## Finding the right strain along [001] under uniaxial stress for a target mean nearest-neighbour distance of NaBr (rock salt)

Using SevenNet-0 in SevenNet 0.13.0, we search for the strain along [001] under uniaxial stress that gives NaBr (rock salt) a mean nearest-neighbour distance of 3.0101 Å, within a tolerance of 0.0010 Å. Only the settings 0, +1, +2 and +3 % can actually be computed here.

Starting at +2 %, we obtain 3.0030 Å. Too low so far. A second run at 0 %, to learn the direction, gives 3.0163 Å.

Going by a straight line through the two latest runs, the target sits at about +0.9 %. We run at +1 % and obtain 3.0095 Å. This lands close enough to 3.0101 Å, and we stop.